This section describes a search among 10 gallium vacancies for a defect formation energy of 2.1 eV, within a tolerance of 0.1 eV. Each candidate was calculated in turn with SevenNet-0+D3(BJ) as implemented in SevenNet 0.13.0.

For each candidate, the outward shift of the neighbours is already known from earlier calculations, as listed below.

```
candidate    crystal structure                                      defect  mean outward shift of neighbours (Å)
Al5Ga3Sb4P4                R3m  Ga vacancy (site 2 of 3), cell of 47 atoms                                -0.361
Ga8TeSe7                  P3m1  Ga vacancy (site 7 of 8), cell of 47 atoms                                -0.611
AlGa2InAsP3                 Pm  Ga vacancy (next to 4 P), cell of 31 atoms                                -0.277
Ga3SbAs2                  P3m1  Ga vacancy (site 2 of 6), cell of 35 atoms                                -0.357
Ga8Sb2As3P3                 Pm  Ga vacancy (site 6 of 8), cell of 31 atoms                                -0.324
AlGaInAs3                 Imm2                Ga vacancy, cell of 29 atoms                                -0.295
AlGa2In2As5                R3m  Ga vacancy (site 2 of 2), cell of 29 atoms                                -0.306
Al2GaBN4                  Aem2                Ga vacancy, cell of 31 atoms                                 0.205
GaInSeS                  P-3m1                Ga vacancy, cell of 31 atoms                                -0.524
GaIn3Se4                  P3m1                Ga vacancy, cell of 31 atoms                                -0.549
```

Earlier results for gallium vacancies show that those with a larger outward shift of the neighbours mostly have a higher defect formation energy. We use this to guide the choice of candidates. We started with the Ga vacancy in Al2GaBN4, which gives 6.9 eV. This is too high, so the next candidate should have a smaller outward shift of the neighbours. We chose the Ga vacancy in Al5Ga3Sb4P4, with an outward shift of the neighbours of -0.361 Å, which gives 0.9 eV. Fitting a straight line to the last two results gives an outward shift of the neighbours of about -0.248 Å for the target. The next candidate is the Ga vacancy in AlGa2InAsP3 (-0.277 Å), the nearest one remaining, which gives 2.8 eV. A straight line through the last two results puts the target at an outward shift of the neighbours of about -0.308 Å. Of the candidates left, the Ga vacancy in AlGa2In2As5 comes nearest (-0.306 Å), and it gives 2.0 eV. The search is complete: this is the crystal being looked for.